For SnF4 (I4/mmm), which biaxial strain in the (001) plane gives an effective hole mass of 3.215 mₑ within 0.020 mₑ? Calculations with r2SCAN+D3(BJ) in GPAW decide. Runs can be made only at -1.6, -0.8, 0, +0.8 and +1.6 %.

At 0 %, the first run gives 3.041 mₑ.

Below the target, with no direction known from a single run. Run 2, at −1.6 %: 2.897 mₑ.

By a straight line through the last two points, the target lies at about +1.93 %. Next run at +1.6 %, the nearest possible setting, gives 3.210 mₑ.

That meets the target: +1.6 %, with 3.210 mₑ, after three runs.